Which of 8 crystals of space group I-42m has a band gap of 1.882 eV, within 0.060 eV? Each candidate is calculated in turn. The calculations use r2SCAN+D3(BJ) in VASP. The structures used here come from an earlier relaxation with PBE.

Each candidate's mean atomic mass is given in the following table.

| candidate | mean atomic mass (u) |
|---|---|
| LiZn2InSe4 | 71.1 |
| Zn2InAuSe4 | 94.8 |
| LaLuAl2O6 | 46.4 |
| Zn2InCuSe4 | 78.1 |
| Ga4As3P | 66.8 |
| ZnGa2Te4 | 102.2 |
| Ga4SbAs3 | 78.2 |
| Zn2InAgSe4 | 83.7 |

Among crystals of space group I-42m, a higher mean atomic mass mostly goes with a smaller band gap. Earlier results show this. The choice of candidate follows from it. The opening candidate is Zn2InAgSe4, with a result of 0.835 eV. The result is below the target. So a crystal with a lower mean atomic mass comes next: LiZn2InSe4, at 71.1 u. It yields 1.845 eV. It matches the target of 1.882 eV. The search stops after two runs.